## Search among films with (100) faces for a wanted ionisation energy

Target ionisation energy 7.315 eV, tolerance 0.100 eV, among 14 films with (100) faces. Calculations one candidate at a time, LDA in GPAW. The crystal structures were relaxed beforehand with PBEsol.

Band gap of each candidate, from earlier calculations:

```json
[
  {"candidate": "Zr4HfO10(100)", "crystal structure": "I4/m", "film": "8.0 Å", "band gap (eV)": 0.8},
  {"candidate": "ZnGeN2(100)", "crystal structure": "Pna2_1", "film": "8.2 Å", "band gap (eV)": 1.2},
  {"candidate": "MgZnCdO3(100)", "crystal structure": "Imm2", "film": "10.0 Å", "band gap (eV)": 0.9},
  {"candidate": "MgF2(100)", "crystal structure": "rutile", "film": "11.6 Å", "band gap (eV)": 6.3},
  {"candidate": "BaTa2O6(100)", "crystal structure": "Pbam", "film": "6.1 Å", "band gap (eV)": 2.8},
  {"candidate": "GaInO3(100)", "crystal structure": "C2/m", "film": "19.1 Å", "band gap (eV)": 1.7},
  {"candidate": "Si3GeSn2(100)", "crystal structure": "I-4m2", "film": "6.2 Å, H-capped", "band gap (eV)": 1.0},
  {"candidate": "Mg3H2Cl4(100)", "crystal structure": "I4/mmm", "film": "14.6 Å", "band gap (eV)": 3.7},
  {"candidate": "Ga5Sb3AsP(100)", "crystal structure": "–", "film": "8 Å, P at the surface", "band gap (eV)": 0.8},
  {"candidate": "HfO2(100)", "crystal structure": "P4_2/nmc", "film": "3.6 Å", "band gap (eV)": 3.8},
  {"candidate": "Zr2Hf3O10(100)", "crystal structure": "–", "film": "9 Å, Zr at the surface", "band gap (eV)": 2.9},
  {"candidate": "LiGaO2(100)", "crystal structure": "Pna2_1", "film": "13.5 Å", "band gap (eV)": 1.9},
  {"candidate": "CdPbS2(100)", "crystal structure": "Pmn2_1", "film": "3.9 Å", "band gap (eV)": 1.3},
  {"candidate": "BaZnAsF(100)", "crystal structure": "P4/nmm", "film": "4.2 Å", "band gap (eV)": 0.9}
]
```

Guide for the search: in films with (100) faces, earlier results pair a larger band gap mostly with a higher ionisation energy.

The first candidate, Ga5Sb3AsP(100), gives 4.971 eV. Being below the target, this result points to a crystal with a larger band gap. Zr2Hf3O10(100), whose band gap is 2.9 eV, gives 5.480 eV. A larger band gap should raise the result. Candidate HfO2(100) (3.8 eV) gives 6.429 eV. Since the value is below the target, MgF2(100) follows, with its larger band gap of 6.3 eV. It gives 9.828 eV. No crystal found. The results and the search rule place the band gap of the wanted crystal between 3.8 eV and 6.3 eV. None of the remaining untried candidates lies in that interval. Nearest value: 6.429 eV, for HfO2(100).